Crystals of space group I4/mmm: finding a crystal by its density

Task: pick out, from 12 crystals of space group I4/mmm, one with a density of 6.29 g/cm³ (within 0.30 g/cm³). The density comes from PBEsol runs in VASP, one crystal per run.

The mean atomic mass is already known for every candidate. It is listed below.

```
candidate,mean atomic mass (u)
Hg,200.6
Li,6.9
BeCu2O2,33.6
Co,58.9
Be3C,9.8
Mg3Te,50.1
NbH,47.0
Ga,69.7
HCl,18.2
La2SbO2,86.3
HgTe,164.1
Rb,85.5
```

For crystals of space group I4/mmm, earlier results link mean atomic mass and density. Where the mean atomic mass is higher, the density is mostly higher too. That steers the search.

The first candidate is Mg3Te. Its density comes out at 3.56 g/cm³. The result is below the target. We move to La2SbO2, with a higher mean atomic mass of 86.3 u. Its result is 6.45 g/cm³. This crystal meets the target of 6.29 g/cm³. The search is complete.